**Dependence of the band gap of ZrSe2 (single layer) on share of Se replaced by S**

The search described here concerns the share of Se replaced by S at which the band gap of ZrSe2 (single layer) attains 0.900 eV, allowing a deviation of 0.030 eV. It relies on calculations with PBEsol, run in VASP 6.6.1. The set of permitted settings comprises 0, 33.3, 66.7, 83.3 and 100 % and nothing beyond these.

An initial calculation at 0 % yields 0.329 eV. The search began at the edge of the range of settings, where the computed value proved too low. All remaining candidates lie on a single side, and among them 66.7 % is examined next, with a result of 0.758 eV. The last two runs, joined by a straight line, indicate the target at roughly 89 %. The closest setting that can be used is 83.3 %, where the result is 0.893 eV. With this result the target of 0.900 eV is met within the tolerance, and the search is complete.